At what biaxial strain in the (001) plane does the minimum direct gap of LiAg3Cl4 (C2/m) come to 1.53 eV, within 0.01 eV? This is settled by calculations with GPAW 26.7.0 using PBE. In practice this question can only be addressed at -1.5, 0, +1.5 and +3 %, since these are the only settings at which runs are possible.

The opening run is made at 0 % and returns 1.47 eV. This value is too low, and since a single run cannot show which direction to take, a second run is made at +1.5 %, giving 1.41 eV. Drawing a straight line through the last two points suggests roughly −1.5 %, so the run is made at the nearest setting, −1.5 %, which yields 1.53 eV. The result is therefore close enough to the target, and the search concluded after three runs.